### Search over biaxial strain in the (100) plane for a chosen minimum direct gap in TaO2F (P4_2/mmc)

At which biaxial strain in the (100) plane does the minimum direct gap of TaO2F (P4_2/mmc) come to 4.454 eV, within 0.004 eV? Calculations with HSE06@PBE in GPAW are used to answer this. Before these calculations, the crystal structures were relaxed with PBEsol. Calculations are available only at the following settings: -2.4, -1.6, -0.8 and 0 %.

Starting at 0 %, the result is 4.394 eV.

With the first value too low at an end of the available range, all remaining settings lie on one side of it. Next comes -1.6 %, at which the result is 4.455 eV.

This is within the tolerance, and the search ends after two runs.